**Crystals of space group R-3c: search for a given Young's modulus**

To find which of 11 crystals of space group R-3c reaches a Young's modulus of 177.03 GPa within 5.00 GPa, we ran PBE calculations in the unnamed plane-wave code, one candidate at a time.

Earlier calculations had given the mean nearest-neighbour distance for every candidate, as shown in the following table.

| candidate | mean nearest-neighbour distance (Å) |
|---|---|
| InBO3 | 1.548 |
| AlInO3 | 1.963 |
| Rh2O3 | 2.050 |
| Sr3LiNbO6 | 2.167 |
| ScBO3 | 1.538 |
| GaBO3 | 1.513 |
| Sr3LiTaO6 | 2.167 |
| ScGaO3 | 1.882 |
| Ga2S3 | 2.415 |
| CoCO3 | 1.461 |
| Y2O3 | 2.245 |

We used a trend from earlier results for crystals of space group R-3c: those with a larger mean nearest-neighbour distance mostly have a lower Young's modulus.

We started with Y2O3, which gave 164.26 GPa. Since the result was too low, we chose Sr3LiNbO6, with a smaller mean nearest-neighbour distance (2.167 Å). Its result was 120.17 GPa. The result of Sr3LiNbO6 moved away from the target despite its mean nearest-neighbour distance, so the rule of thumb did not hold here. We continued. Since the result was too low, we chose ScGaO3, with a smaller mean nearest-neighbour distance (1.882 Å). Its result was 176.88 GPa. So this was the crystal in question, found after three runs.